The share of Ti replaced by Nb at which the volume per atom of TiB2 (P6/mmm) reaches 8.62 Å³, within 0.04 Å³, is sought by calculations with PBEsol in Quantum ESPRESSO 7.5. No settings other than 0, 33.3, 66.7 and 100 % were considered in the runs.

At 66.7 %, the first run yields 8.86 Å³.

The value is too high. Since one run does not show which way to go, a second run is made at 33.3 %, giving 8.63 Å³. This result lies within the tolerance, so no further runs are made.